### Control of the band gap of Zn5Hg3S8 (Pm) through the share of Hg replaced by Cd

Calculations with GPAW at the GLLB-SC level were used to find the share of Hg replaced by Cd for which the band gap of Zn5Hg3S8 (Pm) lies within 0.06 eV of 2.19 eV. The crystal structures were relaxed beforehand with a different method, LDA. Only a fixed set of settings could be run, namely 0, 33.3, 66.7 and 100 %.

A first run at 100 % resulted in 3.13 eV. At the extreme setting used first, the result came out too high. This left settings on one side only, and the following run, at 66.7 %, gave 2.55 eV.

From a straight line through the previous two runs, I estimated about 46 %. The nearest setting available was 33.3 %, where the value came out as 2.18 eV. The result meets the target of 2.19 eV within the tolerance, which ended the search after three runs.